At which pressure does the mean nearest-neighbour distance of Mg2SiSnN4 (C2) reach 1.8856 Å, within 0.0030 Å? This is answered by calculations with PBE in VASP. We can perform runs at 0, 4, 8, 12 and 16 GPa, but at no other settings.

Starting at 8 GPa, the result is 1.8801 Å. Because pressure usually brings the atoms closer together, a result that is too low tells us which side to search next. The protocol takes 0 GPa and obtains 1.9065 Å. The target lies between the results at 0 GPa and 8 GPa, so the next run is at 4 GPa, between the two. It gives 1.8928 Å. The target of 1.8856 Å lies between the results for 4 GPa and 8 GPa, which are neighbouring settings, but neither result is within the tolerance. The closest is 8 GPa, with 1.8801 Å. A straight line between the two results reaches the target at about 6.3 GPa.